The task is to find, among 9 crystals that contain platinum, the one with a Fermi velocity of 10.76 ×10⁵ m/s within 0.30 ×10⁵ m/s. Calculations with LDA in Elk treat the candidates one by one. The calculations use crystal structures relaxed beforehand with another method, PBE. For every candidate, the mean atomic mass is already known and appears in the table.

| candidate | structure | mean atomic mass (u) |
|---|---|---|
| PtSn2 | fluorite | 144 |
| Al2CuPt | P4mm | 78 |
| Ga2Pt | antifluorite | 112 |
| ZnPt3 | Cu3Au type | 163 |
| Pt3Sn | Cu3Au type | 176 |
| MnPt3 | Cu3Au type | 160 |
| Al2Pt | antifluorite | 83 |
| LiGa2Pt | Heusler | 85 |
| In2Pt | antifluorite | 142 |

In earlier results for crystals that contain platinum, the Fermi velocity is mostly lower when the mean atomic mass is higher. The candidates are chosen with this in mind.

ZnPt3 comes first and gives 3.82 ×10⁵ m/s.

Since the value lies below the target, the search picks LiGa2Pt, whose mean atomic mass of 85 u is lower. It gives 10.65 ×10⁵ m/s.

The crystal therefore fits the target, which ends the search.